The task is to find which of 14 crystals that contain indium has a Young's modulus of 43.8 GPa, within 10.0 GPa. The Young's modulus is calculated for one candidate at a time with PET-OMAD-S in UPET 0.3.1. The following table gives the mean nearest-neighbour distance for each candidate, as obtained in earlier calculations.

| candidate | structure | mean nearest-neighbour distance (Å) |
|---|---|---|
| Ga5In2As7 | R3m | 2.4752 |
| Sc4GaInN6 | C2/m | 2.1834 |
| Al6Ga4In2As3P9 | P1 | 2.3853 |
| In2CuAgTe4 | I-4 | 2.6499 |
| GaIn3As4 | P-43m | 2.5396 |
| InN | zinc blende | 2.1610 |
| In3AsN2 | I-4m2 | 2.2640 |
| Sc2Al2InN5 | C2/m | 2.1151 |
| Al2In3SbN4 | Cm | 2.0694 |
| ScAl2InN4 | I-4 | 1.9587 |
| In3SbAsP | Imm2 | 2.6375 |
| InB5As3N3 | Cm | 1.6705 |
| YIn4N5 | Immm | 2.3206 |
| Al2InPt | P-3m1 | 2.5714 |

To choose the next candidate, the workflow relies on earlier results for crystals that contain indium: in these, a larger mean nearest-neighbour distance mostly comes with a lower Young's modulus.

The first candidate is InB5As3N3, and its Young's modulus comes out as 206.3 GPa. The target lies below this result, so the search continues with InN, which has a larger mean nearest-neighbour distance of 2.1610 Å. It yields 136.9 GPa. Since the value is too high, we pick Al6Ga4In2As3P9, whose mean nearest-neighbour distance is larger at 2.3853 Å. The calculation gives 97.5 GPa. That is too high, so the next candidate has a larger mean nearest-neighbour distance: GaIn3As4, with 2.5396 Å. It gives 69.6 GPa. The result is above the target. We move to a crystal with a larger mean nearest-neighbour distance, In3SbAsP at 2.6375 Å, and obtain 59.4 GPa. Too high, so we choose a larger mean nearest-neighbour distance. The next candidate is In2CuAgTe4 (2.6499 Å), which gives 42.6 GPa. This crystal therefore meets the target of 43.8 GPa, and the search is complete after six runs.